For 16 crystals of space group Amm2 that contain arsenic I look for a formation energy of −0.1064 eV/atom, allowing 0.0200 eV/atom. The formation energy is calculated in GPAW with PBEsol, one candidate after another. The following table collects the mean nearest-neighbour distances of the candidates, taken from earlier calculations.

```
candidate    mean nearest-neighbour distance (Å)
AlGaIn2As4                                 2.513
V2AsP                                      2.397
Ga3InSbAs3                                 2.501
AlIn3AsP3                                  2.483
ZnCd5BiAsP2                                2.517
Ga3InAsP3                                  2.402
Cd2Ag2AsPO8                                1.813
AlGa3Sb3As                                 2.570
Ga2In2Sb3As                                2.619
Al4As3P                                    2.419
Mg5ZnBiAsP2                                2.513
Al2In2AsP3                                 2.433
Mg6SnAs                                    2.892
Ga3AlAs4                                   2.461
Ga3InSb3As                                 2.611
Ga4In4SbAs7                                2.532
```

For crystals of space group Amm2 that contain arsenic, earlier results show that a higher formation energy mostly comes with a larger mean nearest-neighbour distance. This guides my choice among the candidates. For Ga3InAsP3, the first candidate, the result is −0.3152 eV/atom. That is too low, so I turn to a crystal with a larger mean nearest-neighbour distance: Ga4In4SbAs7, whose mean nearest-neighbour distance is 2.532 Å. It gives −0.2102 eV/atom. A linear estimate from the last two results places the target near a mean nearest-neighbour distance of 2.661 Å. The closest remaining candidate is Ga2In2Sb3As (2.619 Å). It gives −0.1094 eV/atom. So this is the crystal the search was meant to find.